# The electronic permittivity of TiZnO3 (R-3) as a function of biaxial strain in the (0001) plane

We want to find the biaxial strain in the (0001) plane at which TiZnO3 (R-3) has an electronic permittivity of 5.853, to within 0.006. The calculations use SG4 in VASP 6.6.1. Keep in mind that the runs are limited to -1.2, 0, +1.2 and +2.4 %.

We start at 0 % and get 5.878. This lies above the target. To see which way the value moves, we run at +2.4 % as well and get 5.968. Going by a straight line through the two latest runs, the target sits at about −0.7 %. We run at −1.2 % and obtain 5.856. That is within the tolerance, so the search ends here after three runs.

All runs so far, listed in the order they were done:

| strain (%) | electronic relative permittivity |
|---|---|
| 0 | 5.878 |
| 2.4 | 5.968 |
| −1.2 | 5.856 |